Among 11 crystals that contain cadmium, one with a band gap of 2.2 eV, within 0.1 eV, is sought. Candidates are calculated one at a time with PBE0@PBE in GPAW 26.7.0. The geometries come from an earlier relaxation with r2SCAN. The mean atomic mass of each candidate is already known and is listed below.

<table>
<tr><th>candidate</th><th>structure</th><th>mean atomic mass (u)</th></tr>
<tr><td>CdP2</td><td>I4_122</td><td>58</td></tr>
<tr><td>ZnCd2Br4F2</td><td>I4/mmm</td><td>72</td></tr>
<tr><td>CdSnO2</td><td>P2_1/m</td><td>66</td></tr>
<tr><td>Na2CdSe2O6</td><td>R-3m</td><td>37</td></tr>
<tr><td>Mg2CdGe3O6</td><td>Cm</td><td>40</td></tr>
<tr><td>Cd2HgS3</td><td>P3m1</td><td>87</td></tr>
<tr><td>MgZn2CdO4</td><td>Pm</td><td>41</td></tr>
<tr><td>ZnCd9Hg2S12</td><td>Cm</td><td>78</td></tr>
<tr><td>Cd4Te2SeS</td><td>Pm</td><td>102</td></tr>
<tr><td>CdGe2SnO7</td><td>C2</td><td>44</td></tr>
<tr><td>MgCdHgTe3</td><td>Imm2</td><td>120</td></tr>
</table>

For crystals that contain cadmium, earlier results show that a higher mean atomic mass mostly goes with a smaller band gap, and this guides the choice.

1. The search starts with ZnCd2Br4F2, which gives 3.8 eV.
2. Since the result is too high, Cd4Te2SeS is taken next, with its higher mean atomic mass of 102 u. It gives 1.5 eV.
3. The last two results, joined by a straight line, point to a mean atomic mass of about 93 u. Of the remaining crystals, Cd2HgS3, with 87 u, is closest and gives 2.0 eV.
4. A linear estimate from the last two results places the target near a mean atomic mass of 81 u. The closest remaining candidate is ZnCd9Hg2S12 (78 u), which gives 2.6 eV.

The search ends here. Its guiding rule and the values found so far require a mean atomic mass between 78 u and 87 u, a range that none of the untried candidates occupies. The closest value, 2.0 eV, was found for Cd2HgS3.